Among 12 crystals of space group R-3m, we look for one whose elastic constant C33 is 174 GPa, allowing 9 GPa. Each candidate's elastic constant C33 is calculated in turn using PBEsol in Quantum ESPRESSO.

The following table gives the volume per atom of every candidate, as found in earlier calculations.

```
candidate  volume per atom (Å³)
LiYSe2                   22.224
KYSe2                    28.016
SrHgO2                   19.885
K4CdSb2                  42.988
NaLiCo2O4                 8.606
KTlO2                    15.540
GaInCu2O4                12.191
NaYSe2                   24.928
CaMgO2                   11.427
Ca2PBr                   26.128
LaOF                     15.576
NaScO2                   11.602
```

Within crystals of space group R-3m, those with a larger volume per atom have in earlier results mostly shown a lower elastic constant C33, so the volume per atom serves as a guide when choosing among the candidates.

1. Ca2PBr is calculated first, and its elastic constant C33 is 58 GPa.
2. As this falls short, the next choice is KTlO2, whose volume per atom of 15.540 Å³ is smaller, and its result is 127 GPa.
3. That is too low, so the next candidate should have a smaller volume per atom: NaScO2, with 11.602 Å³, which gives 178 GPa.

The search is thus finished after three runs, since this crystal is the one we set out to find.